## Setting the mean nearest-neighbour distance of NbC (rock salt) through the biaxial strain in the (111) plane

Goal: the biaxial strain in the (111) plane at which NbC (rock salt) has a mean nearest-neighbour distance of 2.239 Å, within 0.001 Å. Calculations with PBEsol in VASP 6.6.1. Only -0.8, 0, +0.8 and +1.6 % are available as settings.

Run 1, at +0.8 %, gives 2.232 Å. Because stretching a crystal usually moves its atoms apart and the current value is too low, +1.6 % is tried next. It gives 2.239 Å. This lies within tolerance. No further runs are needed.